## Finding the strain along [1-100] under uniaxial stress at which W2MoN3 (P-6m2) reaches a target volume per atom

For W2MoN3 (P-6m2), we searched for the strain along [1-100] under uniaxial stress yielding a volume per atom of 10.12 Å³ within 0.01 Å³, with each run calculated at the PBE level in CP2K. Runs can be carried out only at -3, -2, -1 and 0 %, with no intermediate settings.

The search starts at 0 % with a result of 10.26 Å³. So far the value is too high. It is known that stretching a crystal usually gives it more volume, and the search therefore continues with -2 %, for which we obtain 10.15 Å³.

The linear estimate based on the last two runs is about -2.5 %, and the closest setting that can be used, -3 %, gives 10.10 Å³. Neither -3 % nor -2 %, which are adjacent among the available settings, brings the result within the tolerance, even though the target of 10.12 Å³ lies between their results. The closest is -3 %, with 10.10 Å³. On a straight line between the two results, the target would be reached at about -2.6 %.